We want to find the biaxial strain in the (001) plane that brings the band gap of TaVO5 (Pmc2_1) to 1.512 eV, within 0.020 eV. The band gap is calculated with PBEsol, using Quantum ESPRESSO 7.5. Calculations can be run only at the following settings: 0, +1.5, +3 and +4.5 %.

The search begins at 0 %. The result is 1.728 eV.

The starting setting sat at the edge of what is available, and the value it produced is too high. That leaves only settings on one side. Running +3 % next gives 1.509 eV. That result is close enough to 1.512 eV, and the search stops.